At what biaxial strain in the (0001) plane does the density of Re (hcp) reach 21.220 g/cm³, to within 0.030 g/cm³? We answer this with calculations using PBEsol in VASP 6.6.1. Only the settings -0.75, 0, +0.75 and +1.5 % are open to calculation, and no values in between can be tried.

At -0.75 %, the starting point, the result is 21.458 g/cm³. So far the value is too high. Physics gives a clear hint here: stretching a crystal usually lowers its density. Following that hint, we move to 0 % and obtain 21.240 g/cm³. We have our answer: 0 %, giving 21.240 g/cm³. It took two runs to get there.